Which of the films that contain tin has the wanted surface energy

Among 14 films that contain tin, we search for a surface energy of 1.812 J/m², with a tolerance of 0.040 J/m². The surface energy is calculated for one candidate after another, with PBEsol in Quantum ESPRESSO. For each candidate, the mean nearest-neighbour distance is already known from earlier calculations. The table shows these values.

| candidate | crystal structure | film | mean nearest-neighbour distance (Å) |
|---|---|---|---|
| CuPtSn2(11-20) | P-3m1 | 8.2 Å | 2.6322 |
| CrSn2(0001) | P6_422 | 7.4 Å | 2.8266 |
| SiSn(11-20) | NiAs type | 3.8 Å | 2.7265 |
| IrSn2(110) | fluorite | 6.7 Å | 2.7000 |
| Cu2AgAuSn2(100) | I4mm | 6.2 Å | 2.6337 |
| HfSnO4(010) | P2_1/m | 6.9 Å | 1.9894 |
| CdSnO3(11-20) | R-3 | 11.0 Å | 2.0719 |
| SnPb4Se5(11-20) | R-3m | 8.6 Å | 2.8262 |
| CaMnSn(100) | P4/nmm | 8.9 Å | 2.7663 |
| MnAl2ReSn2(001) | P-4m2 | 6.1 Å | 2.6648 |
| ZnSn2O3(100) | C2/m | 4.4 Å | 2.0149 |
| MgSnO3(11-20) | R-3 | 5.3 Å | 2.0018 |
| GeSn4Te4Se(11-20) | R3m | 4.3 Å | 2.8257 |
| TiSnO4(100) | Pmn2_1 | 7.7 Å | 1.9114 |

Among films that contain tin, a larger mean nearest-neighbour distance mostly goes with a lower surface energy. This is known from earlier results. It guided my choice. The first candidate is CuPtSn2(11-20). Its surface energy comes out as 1.160 J/m². That value is too low. We move to a smaller mean nearest-neighbour distance and take CdSnO3(11-20), whose mean nearest-neighbour distance is 2.0719 Å. The result is 1.205 J/m². Since the result is too low, we look for a smaller mean nearest-neighbour distance. TiSnO4(100) has 1.9114 Å. Its result is 1.792 J/m². This is within the tolerance. So this crystal is the one, found after three runs.